Here is how I searched 10 crystals of space group Pnc2 that contain oxygen for a band gap of 2.483 eV, within 0.200 eV. The runs used PBEsol in Quantum ESPRESSO, one candidate at a time.

Earlier calculations give the volume per atom for each candidate:

```
candidate  volume per atom (Å³)
NbAlO4                    10.09
CsAlSiO4                  16.53
HfSnO4                    12.04
ZrTiO4                    11.22
TiGeO4                     9.71
TiWO4                     10.69
ZrHfO4                    12.21
TiNbO4                    10.91
SnSiO4                     9.79
TiVO4                      9.84
```

Among crystals of space group Pnc2 that contain oxygen, a larger volume per atom mostly goes with a larger band gap. That guides the choice here.

First up was ZrHfO4. The result was 4.473 eV. The result was above the target. So I went to a smaller volume per atom and chose SnSiO4 (9.79 Å³). That gave 2.440 eV. This one fits, so I stopped here.